### Effect of pressure on the volume per atom of NiAuSi4 (P4/mmm)

The pressure at which NiAuSi4 (P4/mmm) attains a volume per atom of 15.83 Å³, within 0.04 Å³, is sought through calculations with PBE in VASP 6.6.1. Values exist only at 0, 1.5, 3, 4.5 and 6 GPa, with no intermediate settings.

The first run, at 3 GPa, gives 15.46 Å³. The value so far is too low. Since pressure lowers the volume per atom, the next run uses 1.5 GPa, which gives 15.64 Å³.

A straight line through the last two runs reaches the target at about -0.1 GPa, and the nearest available setting, 0 GPa, gives 15.84 Å³. The target of 15.83 Å³ is thus met within the tolerance.